A target density among crystals that contain nitrogen

We search 9 crystals that contain nitrogen for a density of 15.3 g/cm³, within 0.4 g/cm³. Candidates are calculated one by one with HSE06 in VASP 6.6.1. As a guide, here is the known mean atomic mass of every candidate.

```
candidate	structure	mean atomic mass (u)
HfN	CsCl type	96
GaN	zinc blende	42
H4CN2O	P-42_1m	8
Al3As2N	P3m1	41
BN	rock salt	12
Ga3PN2	P3m1	45
YN	rock salt	51
TaN	rock salt	97
ZrN	rock salt	53
```

A guide for crystals that contain nitrogen: when the mean atomic mass is higher, the density is mostly higher. Earlier results show this.

The first calculation, for Al3As2N, gives a density of 3.7 g/cm³. The value is too low. Next comes TaN, whose mean atomic mass is higher, at 97 u. It gives 15.4 g/cm³. So this crystal is the one. The search took two runs.